Search over biaxial strain in the (001) plane for a target mean nearest-neighbour distance in TaNbGa6 (P4/mmm)

For TaNbGa6 (P4/mmm), the biaxial strain in the (001) plane was sought at which the mean nearest-neighbour distance equalled 2.7573 Å to within 0.0060 Å. All runs used PBEsol in GPAW. The available runs covered -1.5, 0, +1.5 and +3 %, and nothing in between or beyond.

Run one was done at 0 % and gave 2.6769 Å.

The last result was too low. The next setting, +3 %, was chosen on the side indicated by the fact that stretching a crystal usually moves its atoms apart. It gave 2.7568 Å. That value lay within the tolerance, and the search was closed.